The aim is a band gap of 3.98 eV for AlBN2 (P3m1), within 0.01 eV, by changing the pressure. Each setting was calculated with PBEsol+D3(BJ), using GPAW. The crystal structures themselves had been relaxed beforehand with a different method, PBEsol. Since the calculations can only be done at 0, 4, 8 and 16 GPa, the question really comes down to which of these settings gets closest.

I started at 4 GPa, which gives 3.95 eV. That lies below the target, and from one run there is no way to know the right direction. So I checked 16 GPa, and it gives 3.86 eV. Drawing a straight line through the last two results puts the target at roughly 0.0 GPa. The closest setting I could use is 0 GPa, and it gives 3.98 eV. This is close enough to the target of 3.98 eV, and the search ends after three runs.